This search looks for the biaxial strain in the (0001) plane that brings the mean nearest-neighbour distance of LiAu4 (R-3m) to 2.773 Å (tolerance 0.001 Å). Calculations use PBE in CP2K 2026.2. The available settings are limited to -1.5, -1, -0.5 and 0 %, and the answer must be sought among these.

Starting point 0 %, result 2.788 Å. With the value too high and knowing that stretching a crystal usually moves its atoms apart, we step over to -1 %. That run gives 2.773 Å. That matches 2.773 Å within the tolerance. Search finished.